The question is at which biaxial strain in the (0001) plane the density of PtSnSeS3 (P3m1) reaches 6.46 g/cm³, within 0.01 g/cm³. It is answered by calculations with PBE+D3(BJ) in GPAW. At settings other than -0.8, 0, +0.8 and +1.6 %, no runs could be done.

A first run is made at 0 %. It gives 6.41 g/cm³.

It is known that stretching a crystal usually lowers its density. With the current value too low, the search therefore moves to -0.8 %, where the result is 6.46 g/cm³. Since this value satisfies the tolerance, the search terminates after two runs.